# Longitudinal speed of sound target across crystals of space group R-3m

Target: longitudinal speed of sound of 2.70 km/s, tolerance 0.20 km/s, among 13 crystals of space group R-3m. Longitudinal speed of sound is computed per candidate, using SevenNet-0 in SevenNet 0.13.0. For each candidate, volume per atom is already known from earlier calculations:

```
candidate,volume per atom (Å³)
NaScF4,12.697
Sc3GaN4,10.959
Zr3NbO8,11.199
Cs2ClF,35.553
Sc3InN4,11.768
Mg2SeS,19.411
NbCrC2,10.030
AlCu,13.720
NaCu3O2,14.685
KBiO2,18.028
NiRuSi4,14.306
Sn2SeS,26.430
Sc3AlN4,10.653
```

Guide for the selection: in earlier results for crystals of space group R-3m, volumes per atom and longitudinal speeds of sound mostly move in opposite directions.

Starting point NaScF4, result 5.59 km/s. Result too high. Next candidate Sn2SeS, volume per atom 26.430 Å³, larger than before. Result 3.74 km/s. Straight-line estimate for volume per atom: 34.150 Å³. Of the remaining crystals, Cs2ClF (35.553 Å³) comes closest. Result 2.64 km/s. Cs2ClF gives 2.64 km/s. Target met after three runs.